Calculations with PBE+D3(BJ) in VASP were run one candidate at a time to find which of 12 crystals of space group P-3m1 that contain sulfur had a mean nearest-neighbour distance of 2.468 Å, within 0.008 Å.

Before the search, the mean atomic mass of every candidate was already known. The values are listed here.

```
candidate   mean atomic mass (u)
ZrHf4Se8S2                100.07
Ti5Se8S2                   62.35
HfTi3S8                    48.21
Cu2Sb2S5                   58.99
Zn2Ga2S5                   47.83
TaWSe2S2                   97.81
Pt3SnS8                    80.04
TiPb2Se2S4                 83.16
Hf2Se3S                   104.33
Hf3Se2S4                   91.29
TiSn2Se2S4                 63.50
ZrHfSe2S2                  81.96
```

For crystals of space group P-3m1 that contain sulfur, earlier results had shown that the mean atomic mass and the mean nearest-neighbour distance mostly rose together, with a higher mean atomic mass giving a larger mean nearest-neighbour distance. We relied on this when choosing.

First, Hf3Se2S4 was calculated, giving a mean nearest-neighbour distance of 2.565 Å.

With the result too high, we chose TiSn2Se2S4, whose mean atomic mass of 63.50 u was lower. Its calculation gave 2.565 Å.

Because the last result was too high, HfTi3S8, with a lower mean atomic mass of 48.21 u, was calculated next and gave 2.430 Å.

The value fell short of the target, so the search turned to a crystal with a higher mean atomic mass, Cu2Sb2S5 at 58.99 u. The result was 2.546 Å.

No crystal was found. The guiding rule, together with the values obtained so far, narrowed the expected mean atomic mass to the range from 48.21 u to 58.99 u, yet no candidate left untried lay within it. The nearest value came from HfTi3S8, which gave 2.430 Å.